Finding the strain along [1-100] under uniaxial stress that gives PtSe2 (CdI2 type) a chosen transverse strain

Our target is a transverse strain of 1.00 % for PtSe2 (CdI2 type), with a tolerance of 0.09 %. The setting we vary is the strain along [1-100] under uniaxial stress, and each run uses PBE+D3(BJ) in the unnamed code. In this workflow the setting can take the values -2.4, -1.2, +1.2 and +2.4 % and nothing in between.

A first run at +1.2 % yields -0.46 %.

The current value is too low. Since a crystal that is stretched in one direction usually shrinks across it, the next setting has to lie on the side that corrects this, which is -2.4 %. It gives 1.00 %. The result is within the tolerance, which ends the search.